Tuning the density of TiO2 (P6_3/mmc) by share of Ti replaced by Ge

Target: a density of 1.980 g/cm³ for TiO2 (P6_3/mmc), within 0.040 g/cm³. Calculations with rigid-ion Morse in LAMMPS search over share of Ti replaced by Ge. Only the settings 0, 25, 50, 75 and 100 % are available for runs.

Starting at 0 % gives 1.899 g/cm³. The first run used the extreme setting and gave a value that is too low, so only settings on one side remain. The next is 50 %, which gives 2.319 g/cm³. One side of the target is at 0 %, the other at 50 %. The run at 25 %, between them, gives 2.105 g/cm³. The search ends without a match. The target of 1.980 g/cm³ falls between the results for 0 % and 25 %, both outside tolerance. 0 % comes closest with 1.899 g/cm³, and linear interpolation puts the target at about 10 %.